# A target effective hole mass among crystals of space group Cm

Question: which of 9 crystals of space group Cm has an effective hole mass of 5.95 mₑ, within 0.02 mₑ? The effective hole mass is calculated with PBE in GPAW 26.7.0, one candidate at a time.

Table: minimum direct gap for each candidate, from earlier calculations.

| candidate | minimum direct gap (eV) |
|---|---|
| KScZn2F8 | 4.6 |
| Sc3Al3In2N8 | 1.9 |
| Na2Bi2TeS3 | 1.3 |
| Al4As3P | 1.8 |
| GeSnTeS | 0.4 |
| AlGa2SbAs2 | 0.4 |
| Zn4Te2SeS | 0.9 |
| Zn2CdHgTe4 | 0.4 |
| ZnCd2Te3 | 0.6 |

For crystals of space group Cm, a larger minimum direct gap has mostly gone with a larger effective hole mass in earlier results, and the choice follows this.

1. First candidate: Zn4Te2SeS, with 0.21 mₑ.
2. Too low, so next a crystal with a larger minimum direct gap: KScZn2F8, at 4.6 eV. It gives 5.94 mₑ.

The search is over: this is the crystal sought. Total: two runs.